Which biaxial strain in the (0001) plane gives the wanted mean nearest-neighbour distance for Mo2TeSe2S (P3m1)

Target: a mean nearest-neighbour distance of 2.496 Å for Mo2TeSe2S (P3m1), within 0.001 Å. The setting to vary is the biaxial strain in the (0001) plane. All runs use LDA in Quantum ESPRESSO 7.5. The search is limited to -1.6, -0.8, 0, +0.8 and +1.6 %. Runs cannot be made at any other setting.

The opening run uses 0 %. It yields 2.501 Å.

The value so far is too high. It is known that stretching a crystal usually moves its atoms apart. The next setting is therefore -0.8 %. It gives 2.496 Å. This is within the tolerance. The search ends.